# A crystal with a chosen Drude plasma energy among crystals of two elements

Aim: find which of 11 crystals of two elements has a Drude plasma energy of 6.656 eV, within 0.200 eV. The Drude plasma energy is calculated with PBEsol in FLEUR, one candidate at a time. These calculations start from structures relaxed with another method, PBE.

Known values of Fermi velocity from earlier calculations are given in the table for each candidate.

| candidate | structure | mean Fermi velocity (×10⁵ m/s) |
|---|---|---|
| HfN | rock salt | 10.83 |
| AgAu | P4/mmm | 12.10 |
| GaCo | CsCl type | 2.49 |
| TiC | rock salt | 5.62 |
| LaS | rock salt | 6.80 |
| AlRh | CsCl type | 5.39 |
| WMo | CsCl type | 6.24 |
| LiPt | WC type | 8.53 |
| NbW | CsCl type | 7.92 |
| IrRu | WC type | 5.12 |
| AuPt | P4/mmm | 4.73 |

The choice uses a trend seen before in crystals of two elements. Crystals of this kind with a higher Fermi velocity mostly have a higher Drude plasma energy. The first candidate, TiC, gives 3.565 eV. The last result is too low, so the search moves to a higher Fermi velocity. HfN (10.83 ×10⁵ m/s) gives 9.170 eV. A straight line through the last two results puts the target at a Fermi velocity of about 8.49 ×10⁵ m/s. Of the candidates left, LiPt comes nearest with 8.53 ×10⁵ m/s, and it gives 6.704 eV. It matches 6.656 eV within the tolerance. The search ends with this crystal.